I searched for the pressure that gave MgPbS2 (R3m) a band gap of 2.405 eV within 0.020 eV, calculating each setting with PBE0@PBE in GPAW. The crystal structures had been relaxed with rev-vdW-DF2 before these calculations. The calculations could only be run at 0, 1.5, 3 and 6 GPa.

Starting at 0 GPa, I got 2.594 eV.
The result from the first run, made at an end setting, was too high. Because no setting existed past that end, the search could only continue in one direction, and 3 GPa gave 2.401 eV.
The result was within the tolerance, which ended the search after two runs.